I searched for the biaxial strain in the (110) plane at which the volume per atom of CaFe2As2 (I4/mmm) comes to 15.61 Å³, with a tolerance of 0.03 Å³, running PBEsol in VASP. Runs are only possible at -2.4, -1.6, -0.8 and 0 %, so I'll stick to those.

At 0 % the first calculation gives 15.80 Å³.
At this point the value is too high. Since stretching a crystal usually gives it more volume, I moved to −0.8 %, which gave 15.61 Å³.
Since this is within the tolerance, I ended the search here.